Here we search for the share of Mo replaced by W that brings the mean nearest-neighbour distance of Mo (bcc) to 2.7222 Å within 0.0010 Å, using PBEsol in VASP. Only 0, 25, 50, 75 and 100 % can be chosen as settings for a run.

We begin with 25 %, which gives 2.7174 Å. Too low. With only one point we do not yet know which way to move, so we run at 50 % and get 2.7220 Å. Since this lies within the tolerance, we stop here.